Using HSE06 in VASP, the band gap was calculated for one candidate at a time, to find which of 10 crystals of four elements reaches 5.1 eV, within 0.2 eV. Structures were relaxed with r2SCAN first, and the properties were then calculated on those fixed structures with a different method. We already know the mean atomic mass for all candidates, as shown below.

| candidate | mean atomic mass (u) |
|---|---|
| MgZn3Te2Se2 (Pm) | 79 |
| Sc2GeTe3Se (Imm2) | 89 |
| Al2GaInP4 (Amm2) | 45 |
| Ba2HfTiO6 (Fm-3m) | 60 |
| CoNiPtSi6 (P3m1) | 53 |
| Li2ZnSiS4 (Pmn2_1) | 29 |
| Mg4ScAlO7 (P6_3/mmc) | 22 |
| CdHgSeS (P3m1) | 106 |
| LaTa2AlO8 (Cm) | 55 |
| Sr2NbAlO6 (Fm-3m) | 39 |

Among crystals of four elements, a higher mean atomic mass has mostly gone with a smaller band gap in earlier results, and the search uses this. First in line is CdHgSeS. Its band gap is 0.8 eV. Below the target, so the search turns to a lower mean atomic mass. For Al2GaInP4, with a mean atomic mass of 45 u, the result is 2.2 eV. That is too low, so a crystal with a lower mean atomic mass comes next: Mg4ScAlO7, with a mean atomic mass of 22 u. It gives 5.2 eV. The search is finished: this is the crystal that was sought, found after three runs.